The question is at which pressure the mean nearest-neighbour distance of In4I2BrCl (Cm) reaches 3.044 Å, within 0.001 Å. Calculations with PBEsol in VASP 6.6.1 are used to answer it. No settings other than 0, 0.5, 1 and 1.5 GPa can be run.

Starting at 0 GPa, the calculation returns 3.063 Å. So far the value is too high. The relevant fact is that pressure usually brings the atoms closer together. Accordingly, 1 GPa is tried next. Its result is 3.044 Å. The target of 3.044 Å is thus met within the tolerance. The search ends after two runs.